### Finding the right pressure for a chosen mean nearest-neighbour distance in LiTa2AgS6 (Cmmm)

The aim is to find the pressure that gives LiTa2AgS6 (Cmmm) a mean nearest-neighbour distance of 2.4585 Å, within 0.0020 Å. This is worked out with a series of calculations using PET-OMAD-S in UPET. Only 0, 1.5, 3, 4.5 and 6 GPa are available as settings for the runs.

A first calculation at 0 GPa yields 2.4693 Å. The value so far is too high. Since pressure usually brings the atoms closer together, the next setting to try is 3 GPa, which gives 2.4462 Å.

On a straight line through the last two points, the target sits at about 1.4 GPa. The closest setting available is 1.5 GPa, with a result of 2.4573 Å. This meets the target of 2.4585 Å within the tolerance, so no further runs are needed. In all, the search took three runs.

The following table gathers the runs from start to finish, in the order they were made.

```
pressure (GPa)	mean nearest-neighbour distance (Å)
0	2.4693
3	2.4462
1.5	2.4573
```